Here we look for the biaxial strain in the (0001) plane at which the volume per atom of ZnS (wurtzite) equals 20.65 Å³, within 0.05 Å³, based on SevenNet-0 calculations in SevenNet. Runs are available only at the following settings: -1, 0, +1 and +2 %.

Starting at 0 %, the calculation gives 20.27 Å³. At this point the value is too low. We know that stretching a crystal usually gives it more volume. Following that, the next choice is +1 %, and the result is 20.53 Å³. The direction was right, but the step was too small. At +2 %, further along, the result is 20.79 Å³. No setting meets the tolerance. The target of 20.65 Å³ lies between the results for +1 % and +2 %, but neither is close enough. The closest is +1 %, with 20.53 Å³. A straight line between the two results reaches 20.65 Å³ at about +1.5 %.